At which thickness of a film with (11-20) faces does the mean nearest-neighbour distance of Ag (P6_3/mmc) reach 2.803 Å, within 0.001 Å? I answer this with PET-MAD-S 1.6 calculations in UPET. Runs were possible only at 4.3, 5.7, 7.2 and 8.6 Å, so the answer is limited to these settings.

The first run, at 7.2 Å, gives 2.816 Å.
Too high so far. Since a single run does not fix the direction, I run at 8.6 Å as well and get 2.820 Å.
Since the last step led away from the target, I switch to 4.3 Å on the other side and obtain 2.798 Å.
Since the target falls between the runs at 4.3 Å and 7.2 Å, I run next at 5.7 Å in between and get 2.804 Å.
That is close enough to the target of 2.803 Å, and the search ends here.